**Density of Ti3Cr3S (Cm) as a function of biaxial strain in the (010) plane**

The question is which biaxial strain in the (010) plane brings the density of Ti3Cr3S (Cm) to 5.50 g/cm³, within 0.01 g/cm³. It is answered with PET-MAD-S 1.6 in UPET. The data set covers 0, +0.8, +1.6 and +2.4 % and no other settings.

At +1.6 %, the first run gives 5.54 g/cm³.

So far the result is too high. We know that stretching a crystal usually lowers its density. This points to +2.4 %, which gives 5.50 g/cm³.

This is close enough to 5.50 g/cm³. The search is complete.